### Progress on adjusting biaxial strain in the (0001) plane to bring the mean nearest-neighbour distance of Hf2CN (R-3m) to a target value

We want to find the biaxial strain in the (0001) plane at which the mean nearest-neighbour distance of Hf2CN (R-3m) comes to 2.248 Å, to within 0.001 Å, using PBEsol calculations in VASP 6.6.1. Only the settings -1, -0.5, 0, +0.5 and +1 % are available for runs.

At 0 %, the starting point, the result is 2.255 Å. Our current value was too high. Physics helps here: stretching a crystal usually moves its atoms apart. That fixes the side of the next setting, -1 %, and the run there gave 2.245 Å.

Taking a straight line through the last two runs, we expect the target near -0.70 %. The run at -0.5 %, the nearest setting available, gives 2.250 Å. No available setting meets the tolerance. The neighbours -1 % and -0.5 % bracket the target of 2.248 Å, yet both miss it. Of the two, -0.5 % comes closest with 2.250 Å, and interpolating linearly between them puts the target near -0.70 %.

All runs mentioned above appear in the table below, in the same order in which they were made.

| strain (%) | mean nearest-neighbour distance (Å) |
|---|---|
| 0 | 2.255 |
| -1 | 2.245 |
| -0.5 | 2.250 |